A value of the share of Cl replaced by I is looked for at which the Young's modulus of NaCl (rock salt) lies within 0.5 GPa of 23.6 GPa. The calculations are done in UPET with PET-OMAD-S. For this question, the settings at which runs can be carried out are 0, 25, 75 and 100 %, and no others.

To begin with, a calculation is made at 25 %. It gives 31.8 GPa. So far the value is too high. One run is not enough to show which way to go, so the calculation is repeated at 0 %, giving 38.2 GPa. By a linear estimate through the last two points, about 57 % would be needed. The run is therefore made at 75 %, the nearest available setting, and gives 24.7 GPa. The value has moved towards the target, but not far enough. So the setting is moved further in the same direction, to 100 %, where 22.0 GPa is obtained. No available setting gives a result within the tolerance. The target, 23.6 GPa, falls between the results of 75 % and 100 %, which are adjacent settings. Of these, 75 % comes closest, with 24.7 GPa. If a straight line is drawn between the two results, it meets the target at roughly 85 %.

For reference, every run made so far is given below, in order.

| share replaced (%) | Young's modulus (GPa) |
|---|---|
| 25 | 31.8 |
| 0 | 38.2 |
| 75 | 24.7 |
| 100 | 22.0 |